Which biaxial strain in the (10-10) plane gives ScB2 (P6/mmm) the minimum optical phonon frequency we want?

I want the minimum optical phonon frequency of ScB2 (P6/mmm) to come to 438.93 cm⁻¹, within 2.00 cm⁻¹, and I search for the biaxial strain in the (10-10) plane that achieves this with PBEsol calculations in GPAW. For this exercise, runs are possible at -1.6, -0.8, 0, +0.8 and +1.6 % only.

Starting at 0 %, I obtain 429.51 cm⁻¹.

This is too low, and one run does not tell me which way to go. So I make a second run at +1.6 %, which gives 406.19 cm⁻¹.

Drawing a straight line through the last two results, I expect the target near -0.65 %. I run the closest available setting, -0.8 %, and get 437.86 cm⁻¹.

Close enough: the search finishes here, after three runs in total.

All runs from this section appear in the table below, in the same order as I made them.

```json
[
  {"strain (%)": 0, "min. optical phonon at Γ (cm⁻¹)": 429.51},
  {"strain (%)": 1.6, "min. optical phonon at Γ (cm⁻¹)": 406.19},
  {"strain (%)": -0.8, "min. optical phonon at Γ (cm⁻¹)": 437.86}
]
```